The question is which of 15 films with (010) faces reaches a density of states near the Fermi level of 0.499 states/eV per atom, within 0.020 states/eV per atom. Candidates are calculated one after another using r2SCAN in VASP 6.6.1. Each candidate and its mean nearest-neighbour distance, computed earlier:

| candidate | crystal structure | film | mean nearest-neighbour distance (Å) |
|---|---|---|---|
| MoAsP(010) | Cmc2_1 | 5.7 Å | 2.404 |
| CoPtSi2(010) | Pmc2_1 | 17.7 Å | 2.280 |
| TiSiGe(010) | Fdd2 | 6.5 Å | 2.595 |
| YNiC2(010) | Amm2 | 6.7 Å | 1.794 |
| LaAu(010) | Cmcm | 17.0 Å | 3.141 |
| HfTiSi2(010) | P2_1/m | 3.7 Å | 2.525 |
| HfTi3N2(010) | Amm2 | 3.5 Å | 2.053 |
| IrWO4(010) | Cmmm | 6.7 Å | 1.965 |
| TiNiGe2(010) | Pmn2_1 | 11.5 Å | 2.458 |
| NbWMo(010) | Fmm2 | 4.5 Å | 2.606 |
| HfWO4(010) | Cmmm | 6.9 Å | 1.956 |
| Ta2MoCN2(010) | Amm2 | 13.6 Å | 2.042 |
| WMoSi3Ge(010) | Amm2 | 9.1 Å | 2.532 |
| TaNbC2(010) | C2/m | 7.9 Å | 2.141 |
| TaWSi(010) | Ima2 | 9.0 Å | 2.542 |

For films with (010) faces, earlier calculations found a higher density of states near the Fermi level mostly where the mean nearest-neighbour distance is larger. The next candidate is picked on that basis.

Starting with HfTi3N2(010): 0.830 states/eV per atom. The value lies above the target. A smaller mean nearest-neighbour distance is called for, and YNiC2(010), at 1.794 Å, gives 0.503 states/eV per atom. That matches the target of 0.499 states/eV per atom within the tolerance. Search done after two runs.